**Selecting a crystal from films that contain selenium by its ionisation energy**

The target is an ionisation energy of 5.73 eV, within 0.04 eV, and the candidates are 9 films that contain selenium. Calculations with PBE+D3 in GPAW 26.7.0 are run for one candidate after another. The calculations start from structures that were relaxed earlier with PBE. The following table gives the band gap of the candidates, as obtained in earlier calculations.

```json
[
  {"candidate": "InCuSe2(110)", "crystal structure": "I-42d", "film": "4.2 Å", "band gap (eV)": 1.3},
  {"candidate": "Si2SeO3(001)", "crystal structure": "–", "film": "7 Å, Se at the surface", "band gap (eV)": 2.4},
  {"candidate": "Zn2SeS(10-10)", "crystal structure": "P6_3mc", "film": "3.4 Å", "band gap (eV)": 2.2},
  {"candidate": "CdHgTeSe(11-20)", "crystal structure": "R3m", "film": "6.8 Å", "band gap (eV)": 1.1},
  {"candidate": "MgZnSe2(11-20)", "crystal structure": "P3m1", "film": "8.3 Å", "band gap (eV)": 2.4},
  {"candidate": "Cd2TeSe(11-20)", "crystal structure": "P3m1", "film": "4.5 Å", "band gap (eV)": 2.1},
  {"candidate": "Zn2TeSe(11-20)", "crystal structure": "P3m1", "film": "8.4 Å", "band gap (eV)": 1.9},
  {"candidate": "CuAgGeSe3(010)", "crystal structure": "Cm", "film": "8.2 Å", "band gap (eV)": 0.6},
  {"candidate": "BaSeS(010)", "crystal structure": "Cc", "film": "7.4 Å", "band gap (eV)": 1.1}
]
```

For films that contain selenium, earlier results indicate that the ionisation energy is mostly higher where the band gap is larger. The search uses this to decide which candidate to try. The search begins with CdHgTeSe(11-20), which gives 5.22 eV. The result is below the target. The search therefore moves to a crystal with a larger band gap, InCuSe2(110) (1.3 eV), which gives 5.07 eV. Contrary to the rule of thumb, InCuSe2(110) lies further from the target than the previous candidate. This shows that the band gap is not the only factor, and the search goes on. Because the value is too low, the search turns to Zn2TeSe(11-20), which has a larger band gap (1.9 eV). The calculation gives 5.55 eV. The last two results, joined by a straight line, meet the target at a band gap of about 2.1 eV. Of the remaining crystals, Cd2TeSe(11-20) (2.1 eV) is closest. It gives 5.72 eV. This value matches 5.73 eV within the tolerance, so this crystal is the one that was looked for.